This page records a search for the share of Sc replaced by Al that gives ScN (rock salt) a mean nearest-neighbour distance of 2.09 Å, within 0.01 Å. All runs were made with PBEsol in VASP 6.6.1. The runs are restricted to 0, 25, 50, 75 and 100 %.

A first run at 25 % gives 2.20 Å. The result is too high, and the direction cannot be told from a single run. At 0 %, 2.24 Å is then found. A straight line through the last two runs reaches the target at about 94 %. The nearest available setting, 100 %, gives 2.02 Å. Linear estimation from the last two runs points to about 68 %, so 75 % is used as the nearest setting. This yields 2.09 Å. The target of 2.09 Å is reached within the tolerance. No further settings were tried.